Picking from crystals that contain scandium by band gap

Target band gap: 6.14 eV, within 0.20 eV. Candidates: 15 crystals that contain scandium. Calculated one by one, HSE06, the unnamed code.

The table lists the volume per atom for each candidate. These values come from earlier calculations.

| candidate | structure | volume per atom (Å³) |
|---|---|---|
| Y7ScO12 | Pm | 12.6 |
| LuScAs2O8 | I-4m2 | 12.1 |
| Sc2Se3 | Pnma | 21.1 |
| Sc2Al4FeGe2 | I4/mmm | 16.9 |
| La3ScO | Pm-3m | 27.0 |
| Y5ScAs3Te3 | Cm | 26.1 |
| MgScZn2 | Heusler | 17.9 |
| Y3Sc2InN6 | C2/m | 13.2 |
| GdYSc2O6 | Pmn2_1 | 12.3 |
| MgScAu2 | Heusler | 18.5 |
| Y2ScCu3O6 | C2/m | 14.4 |
| ScAlCu2SeS3 | P1 | 20.7 |
| Sc2BiSbS4 | C2 | 24.2 |
| Sc2TeS2 | Immm | 25.1 |
| Sc3GaInN5 | Imm2 | 11.2 |

For crystals that contain scandium, a larger volume per atom mostly goes with a smaller band gap. That is from earlier results. We use it to pick the next candidate. Began with ScAlCu2SeS3, which gives 2.72 eV. Too low a result points to a smaller volume per atom, and LuScAs2O8, at 12.1 Å³, is calculated next, yielding 6.02 eV. So this crystal meets the target of 6.14 eV. Search finished after two runs.